### Formation energy across crystals that contain zirconium: finding a crystal with a set value

The task is to find, among 13 crystals that contain zirconium, a crystal whose formation energy is −2.1461 eV/atom within 0.0900 eV/atom. Each candidate is computed in turn with LDA in CP2K 2026.2.

Earlier calculations give the following values of mean nearest-neighbour distance for the candidates.

| candidate | mean nearest-neighbour distance (Å) |
|---|---|
| ZrTiSn2S8 (P2) | 2.4469 |
| ZrTe (NiAs type) | 2.8861 |
| ZrGa (Pnma) | 2.6299 |
| ZrTiPTe2 (R3m) | 2.6237 |
| ZrTiPb2O6 (Pmm2) | 2.0141 |
| ZrVSe4 (Pc) | 2.5060 |
| ZrO2 (Pnma) | 1.9779 |
| Zr4SeC2S (P-3m1) | 2.3953 |
| ZrTiN2 (P4/mmm) | 2.1798 |
| Cs2ZrZn3F12 (R-3m) | 2.0804 |
| Zr2CN (Pmmn) | 2.2728 |
| ZrAl (Cmcm) | 2.7186 |
| ZrSiS (P4/nmm) | 2.5689 |

To guide the choice, we use a trend from earlier results for crystals that contain zirconium: those with a larger mean nearest-neighbour distance mostly have a higher formation energy.

A first calculation on ZrSiS returns −1.4507 eV/atom. To bring the value down, Zr4SeC2S is calculated (mean nearest-neighbour distance 2.3953 Å, smaller): −1.4759 eV/atom. To bring the result down, the search picks a crystal with a smaller mean nearest-neighbour distance: ZrTiN2 (2.1798 Å). It gives −2.1756 eV/atom. Here we have found the crystal in question, and no further run is needed.